### Finding the biaxial strain in the (010) plane at which Si3Sn (Fmm2) reaches a target in-plane stress

For Si3Sn (Fmm2), which biaxial strain in the (010) plane brings the in-plane stress to -2.1 GPa? We accept a result within 0.2 GPa. Calculations are done with PBEsol, using VASP. The available settings are -1.5, -0.75, +0.75 and +1.5 %. No other values can be run.

The first run is at +0.75 %. It gives 0.9 GPa.

So far the value is too high. Physics helps here: more stretching needs more tensile stress. The next run therefore uses -1.5 % and gives -2.0 GPa. That is close enough to -2.1 GPa. We stop here.